## Matching the volume per atom of Ba3HfTi2O9 (P-3m1) to a goal through the share of Ba replaced by Sr

Using SevenNet-l3i5 in SevenNet 0.13.0, we look for the share of Ba replaced by Sr that brings the volume per atom of Ba3HfTi2O9 (P-3m1) to 13.70 Å³, with a tolerance of 0.04 Å³. The available settings are limited to 0, 33.3, 66.7 and 100 %.

At 66.7 %, the first calculation yields 13.16 Å³. Since the value is too low and one run shows no direction, we add a run at 33.3 %. It comes out at 13.47 Å³. Drawing a straight line through the last two results, we expect the target near 9 %. We take the closest available setting, 0 %, and get 13.68 Å³. That is within the tolerance, so the search ends here.